The aim is to find, among 10 crystals of space group Cmmm, a crystal whose maximum zone-centre phonon frequency without LO shift is 838.6 cm⁻¹ to within 30.0 cm⁻¹. Candidates were calculated one after another using PBE in VASP 6.6.1.

The following table gives the previously known mean atomic mass for every candidate.

```
candidate  mean atomic mass (u)
Si2GeSnO8                    31
HfTiS4                       59
MgZnCl4                      39
HfW                         181
KLiTa2O6                     50
TaRuO4                       58
NbGeO4                       38
HfSnO4                       60
MnSiO4                       25
TiNb                         70
```

For crystals of space group Cmmm, earlier results indicate that the maximum zone-centre phonon frequency without LO shift is mostly lower where the mean atomic mass is higher. The choice of candidates follows this tendency. The first candidate is MgZnCl4, whose maximum zone-centre phonon frequency without LO shift comes out as 317.7 cm⁻¹. To raise the result, a candidate with a lower mean atomic mass is needed. MnSiO4, at 25 u, gives 829.4 cm⁻¹. This is the crystal that was looked for, and the search concludes after two runs.